Here the pressure is varied until the lattice parameter a of RuWO5 (I4mm) lies within 0.001 Å of 5.208 Å. Every run uses PBEsol and the program VASP. It should be borne in mind that the computations are limited to 0, 1.5, 3 and 6 GPa.

The opening run is made at 0 GPa, and it returns 5.220 Å.

It is known that pressure usually shortens the lattice parameters. With the present result too high, that points us towards 3 GPa, and the calculation there gives 5.207 Å.

The value is now close enough to 5.208 Å, and no further runs are needed.